Calculations with PBEsol in CP2K are run on 14 crystals that contain tellurium, one after the other, until one has a band gap of 3.081 eV within 0.100 eV. Structures were taken from an earlier relaxation with r2SCAN. The mean atomic mass of each candidate is already known. It is listed below.

```
candidate           mean atomic mass (u)
Cs2TeICl5 (I4mm)                      78
Na2TeO3 (P-3)                         37
Zn4TeSe2S (Cm)                        72
Li2HfTeO6 (R3)                        42
WTeO6 (P2/m)                          51
BaCuTe2 (P4/nmm)                     114
Ba3Cu4PbTe8 (I4mm)                   118
RhTe2 (Pa-3)                         119
In4Te5O (Cm)                         111
Sc2GeTe2S2 (Imm2)                     69
Sc2AsTe (R-3m)                        73
K2Ga2TeSO2 (Pmm2)                     51
WTeO6 (P4mm)                          51
Cd6HgTe6Se (Cm)                      123
```

The choice is guided by earlier results for crystals that contain tellurium. In these, the band gap is mostly smaller where the mean atomic mass is higher.

1. The first candidate is BaCuTe2. Its band gap comes out at 0.000 eV.
2. The result falls short of the target. We move to Na2TeO3, with a lower mean atomic mass of 37 u, and get 3.144 eV.

This meets the target of 3.081 eV. The search ends here.